Dependence of the electron affinity of Si (diamond) on the thickness of a hydrogen-capped film with (111) faces and choice of a working point

For Si (diamond), the thickness of a hydrogen-capped film with (111) faces is to be found at which the electron affinity comes to 3.867 eV ± 0.009 eV. Each setting is calculated with PBE in Quantum ESPRESSO. The structures used here had been relaxed beforehand with a different method, PBEsol. Calculations are available only at the following settings: 9.4, 12.6, 15.7 and 18.8 Å.

We begin at 18.8 Å, which yields 3.906 eV. The value obtained at the extreme setting used first is too high. This leaves only the settings on one side to be examined, beginning with 15.7 Å, for which the calculation gives 3.872 eV. The result lies close enough to the target of 3.867 eV, and the search stops after two runs.